At which biaxial strain in the (010) plane does the mean nearest-neighbour distance of SiGe2Sn (Pmm2) come to 2.498 Å, to within 0.002 Å? Calculations with PET-OMAD-S in UPET are used to answer this. Calculations are available only at the following settings: -3, -2, -1 and 0 %.

Starting at -1 %, the value obtained is 2.486 Å. So far the result is too low. It is known that stretching a crystal usually moves its atoms apart. The search therefore moves to 0 %, which yields 2.499 Å. The result is within the tolerance, so no further run is needed. In total, two runs were made.